Which of 12 crystals of three elements has a band gap of 2.981 eV, within 0.100 eV? We calculate the band gap for one candidate at a time, using mBJ in VASP. These results rest on structures relaxed with PBE, which is another method than the one used here. The mean atomic mass of every candidate is known beforehand and is shown below.

```
candidate  structure  mean atomic mass (u)
InAgO2          R-3m                  63.7
Zr2GeO6           C2                  39.0
Zr3Ge3N8        R-3m                  43.1
YScN2           P3m1                  40.5
LiNO3           R-3c                  13.8
Ga3InO6           Cm                  42.0
MgZn3O4       Pmc2_1                  35.6
SnPbO3          Amm2                  74.8
Zn5Te3Se2      I-4m2                  86.8
Lu2Al3N5        Immm                  50.1
TlSbO3           R-3                  74.8
LiInO2          Cmmm                  38.4
```

For crystals of three elements, earlier results suggest a pattern. Where the mean atomic mass is higher, the band gap is mostly smaller. We let this guide the search.

Our first calculation is for Zn5Te3Se2. The band gap is 2.174 eV. The value is below the target. We therefore choose SnPbO3, which has a lower mean atomic mass of 74.8 u, and obtain 1.877 eV. With SnPbO3 we moved away from the target, not toward it. The mean atomic mass is a guide, not a rule, so the search continues. We are below the target, so the next crystal should have a lower mean atomic mass. InAgO2 fits, with 63.7 u, and gives 1.214 eV. For InAgO2 the value went the wrong way, although the rule of thumb said otherwise. The mean atomic mass alone does not decide the outcome, and we continue. We are below the target, so the next crystal should have a lower mean atomic mass. MgZn3O4 fits, with 35.6 u, and gives 3.015 eV. We are now within the tolerance, so this is the crystal the search was meant to find.